This part of the data set asks at which pressure the volume per atom of HgPbSe2 (P-6m2) reaches 31.74 Å³, within 0.10 Å³. The answer comes from calculations with PBE+D3(BJ) in VASP. The data set contains runs for 0, 0.5, 1 and 2 GPa, and for no other settings.

The first setting tried is 0 GPa, and the result is 33.75 Å³. The value so far is too high. Since pressure lowers the volume per atom, the next run uses 0.5 GPa, which gives 33.13 Å³. A straight line through the last two runs reaches the target at about 1.62 GPa. The nearest available setting is 2 GPa, which gives 31.77 Å³. Since this falls within the tolerance, the search is complete.